Screening crystals that contain tellurium by minimum direct gap

Which of the 13 crystals that contain tellurium reaches a minimum direct gap of 3.45 eV, within 0.10 eV, follows from calculations with HSE06@PBE in GPAW, run for one candidate at a time. Before these calculations, a relaxation with PBEsol fixed the crystal structures. For every candidate, the mean atomic mass is already known and appears in the table.

```
candidate    structure  mean atomic mass (u)
Mg2ZnTe3         I-4m2                  82.8
K4SnTe4          P-43m                  87.3
K2TeCl6          Fm-3m                  46.5
Li4TeSeO8         Amm2                  25.9
MgAg2SiTe4         I-4                  97.3
Cd3Te3O10         P2_1                  55.0
KGaTeS             R3m                  67.1
Mg6TeSe3S2        P3m1                  47.9
Cd4TeSeS2           Pm                  90.0
Ba2TeO5           C2/c                  60.3
MgZn5Te3S3        P3m1                  69.2
Zn3Te2S           C222                  80.6
Ge3Sn2Te3S2         Cm                  90.2
```

For crystals that contain tellurium, earlier results link a higher mean atomic mass to a smaller minimum direct gap in most cases. The choice of the next candidate follows this trend.

1. The first candidate is K4SnTe4. Its minimum direct gap is 1.57 eV.
2. That is too low, so the next candidate has a lower mean atomic mass: Cd3Te3O10, with a mean atomic mass of 55.0 u. It gives 3.51 eV.

After two runs, Cd3Te3O10 reaches the target with a value of 3.51 eV.